This search looks through 11 crystals that contain barium for an elastic constant C13 of 92 GPa, within 2 GPa. I ran PET-MAD-S 1.6 calculations in UPET for one candidate after another. The volume per atom of each candidate is known from earlier calculations and is listed below.

| candidate | structure | volume per atom (Å³) |
|---|---|---|
| BaLu2Ti | P-6m2 | 28.99 |
| BaSrCl4 | P4/mmm | 30.65 |
| BaSrH4 | P4/mmm | 18.61 |
| Ba2VSbN4 | P4mm | 16.76 |
| Ba3HfSn2O9 | P-3m1 | 14.26 |
| BaPH | R3m | 24.47 |
| BaClF | P4/nmm | 23.45 |
| BaAlSi | P-6m2 | 27.68 |
| BaHfS3 | P3m1 | 25.24 |
| BaSrLi2Br6 | P4/mmm | 27.02 |
| Ba2ZrHfS6 | P-3m1 | 25.61 |

For crystals that contain barium, earlier results show that a larger volume per atom mostly goes with a lower elastic constant C13, and I choose the next candidate on that basis.

I began with BaHfS3, whose elastic constant C13 I calculated as 49 GPa.

The result is below the target. Next came Ba2VSbN4, with a smaller volume per atom of 16.76 Å³, which gave 64 GPa.

Since the value falls short of the target, I took Ba3HfSn2O9, whose volume per atom is smaller at 14.26 Å³. The result was 91 GPa.

This crystal is the one I was looking for.